Searching crystals that contain sodium for a target band gap

Goal: among 10 crystals that contain sodium, one with a band gap of 1.705 eV, within 0.200 eV. The band gap is calculated per candidate with PBE in CP2K 2026.2. The mean atomic mass needs no new calculation. Its values for all candidates are:

| candidate | mean atomic mass (u) |
|---|---|
| NaLiGe4N6 (Cm) | 33.7 |
| Na6TeC (Pmmm) | 34.7 |
| NaTaS2O (P4/mmm) | 56.8 |
| NaCuSnN2 (P-4m2) | 46.7 |
| Na3TaH6O7 (R3) | 21.6 |
| NaLiCl2O8 (Amm2) | 19.1 |
| KNaTaNbO6 (F-43m) | 43.2 |
| Na4IrO4 (I4/m) | 38.7 |
| Na2BiSbSeS3 (Imm2) | 69.0 |
| Na6TeSCl2 (C2) | 36.9 |

Among crystals that contain sodium, a higher mean atomic mass has mostly gone with a smaller band gap in earlier results. The search uses this to choose candidates.

1. Starting with NaCuSnN2, we get 0.000 eV.
2. Since the value is below the target, the next choice is NaLiGe4N6, whose mean atomic mass is lower at 33.7 u. The result is 2.317 eV.
3. The last two results, joined by a straight line, point to a mean atomic mass near 37.1 u. Running Na6TeSCl2, whose mean atomic mass of 36.9 u is the nearest among those left, gives 2.066 eV.
4. Drawing a straight line through the last two results gives a mean atomic mass of about 41.5 u for the target. Next, then, is KNaTaNbO6 (43.2 u), with 1.809 eV.

This crystal is the one that was looked for, and the search ends.